Task: find the strain along [001] under uniaxial stress at which the effective hole mass of TaVMoO8 (Cm) reaches 2.25 mₑ within 0.01 mₑ, using r2SCAN+rVV10 calculations in the unnamed plane-wave code. Before these calculations, the structures were relaxed using r2SCAN. Runs are possible only at -2, -1, 0, +1 and +2 %.

Start at 0 %, which gives 2.29 mₑ. The value exceeds the target. A second run at +1 %, to find the direction, gives 2.33 mₑ. A straight line through the last two runs reaches the target near -1.0 %. The nearest available setting, -1 %, gives 2.25 mₑ. This lies within the tolerance. Done after three runs.